Calculations with r2SCAN in VASP are used to identify, among 14 crystals that contain gallium, a crystal with a band gap of 1.76 eV, within 0.10 eV. Candidates are taken one at a time. The crystal structures were relaxed beforehand with PBEsol, a different method from the one used for these values. Known values of the mean atomic mass for all candidates are given in the table.

| candidate | structure | mean atomic mass (u) |
|---|---|---|
| Al3GaAs3P | Pm | 50.80 |
| GaSbP2 | P3m1 | 63.36 |
| Mg2Ga3InO8 | R-3m | 35.76 |
| AlGaInSb3 | I4mm | 96.13 |
| Ga2InBN4 | Cm | 40.14 |
| GaInSb2 | F-43m | 107.02 |
| Al4GaP5 | Cm | 33.25 |
| Al2Ga2Se3S3 | Cm | 52.65 |
| Y2AlGaN4 | Cm | 41.32 |
| AlGaIn2As4 | Cm | 78.25 |
| GaIn2FeS6 | P-6m2 | 54.76 |
| Al2GaInO6 | P-6m2 | 33.45 |
| Al2GaBAs4 | P3m1 | 54.27 |
| GaAgSe2 | P-4m2 | 83.88 |

For crystals that contain gallium, a higher mean atomic mass has in earlier results usually been accompanied by a smaller band gap. The next candidate was selected accordingly.

The search begins with Al2Ga2Se3S3, which gives 1.26 eV. The value falls short of the target. The next candidate therefore has a lower mean atomic mass: Y2AlGaN4, at 41.32 u, which gives 1.74 eV. This crystal is therefore the one sought.